Ga4Se3S (P3m1): vary biaxial strain in the (0001) plane until the strain normal to the plane is 1.300 % (tolerance 0.100 %). Calculated with PBE+D3(BJ) using GPAW 26.7.0. Runs are available only at -2, -1, +1 and +2 %.

At +2 %: -1.317 %. The result is too low, and a crystal that is stretched in a plane usually gets thinner across it. That points to +1 %, which was run next and gives -0.651 %. Estimate by straight line: -1.9 %. Next run at -2 %: 1.242 %. This is within the tolerance around the target of 1.300 %, so the search ends here after three runs.